The mean nearest-neighbour distance of K3CoF6 (Fm-3m) as a function of biaxial strain in the (001) plane

For K3CoF6 (Fm-3m), which biaxial strain in the (001) plane brings the mean nearest-neighbour distance to 2.2162 Å, give or take 0.0007 Å? We find out by running PBEsol in VASP. Keep in mind that the runs are limited to 0, +1.5, +3 and +4.5 %.

We start at 0 % and get 2.2030 Å. The current value is too low. From physics, stretching a crystal usually moves its atoms apart, so the search moves on to +1.5 %. The result is 2.2058 Å.

That step went the right way but not far enough, so we go further, to +4.5 %. It gives 2.2160 Å. That is within the tolerance, so the search ends here after three runs.